The question is which of 12 point defects in crystals that contain copper has a change in volume per atom of 4.27 %, within 0.30 %. The change in volume per atom is calculated with PBEsol in GPAW, one candidate at a time.

Here is the distance to the site's neighbours for each candidate, taken from earlier calculations:

```
candidate     crystal structure                      defect  mean distance to neighbours (Å)
NaLiCu2Se2                 P4mm                      25% Br                            3.297
GaCu2Bi                   P-6m2  Ge-doped, cell of 32 atoms                            2.480
CdCu2GeS4                Pmn2_1                    6.25% Br                            2.629
Cu2AuSn3               P6_3/mmc  Sb-doped, cell of 36 atoms                            2.765
Cu3Au3Sn2                  Amm2                    16.7% Ag                            2.879
Ga3CuAs2Te2               P-4m2   S-doped, cell of 32 atoms                            2.493
Cu3AgI4                   P-43m  Cd-doped, cell of 32 atoms                            2.967
ZnCdCu4Sn2S8              P-42m  Sb-doped, cell of 32 atoms                            2.536
Al3NiCu                   P-3m1  Au-doped, cell of 30 atoms                            2.667
AlCu                  NiAs type                      25% Au                            2.805
Al5CuWMo                 P4/mmm  Sn-doped, cell of 32 atoms                            2.858
Cu3Pt                Cu3Au type  Ag-doped, cell of 32 atoms                            2.659
```

The choice is guided by a trend seen in earlier results for point defects in crystals that contain copper: a larger distance to the site's neighbours mostly goes with a larger change in volume per atom.

The first candidate is Sn-doped Al5CuWMo, and its change in volume per atom comes out as 1.66 %. Too low. Moving to a larger distance to the site's neighbours, the next candidate is Cd-doped Cu3AgI4 at 2.967 Å, giving 1.82 %. The value falls short, so the choice falls on NaLiCu2Se2 with 25% Br, which has a larger distance to the site's neighbours of 3.297 Å. It gives 18.59 %. So the search ends without a match. Going by the results so far and the rule that guided the search, the crystal we want should have a distance to the site's neighbours between 2.967 Å and 3.297 Å, but none of the untried candidates lies in that window. The closest I got was Cd-doped Cu3AgI4, at 1.82 %.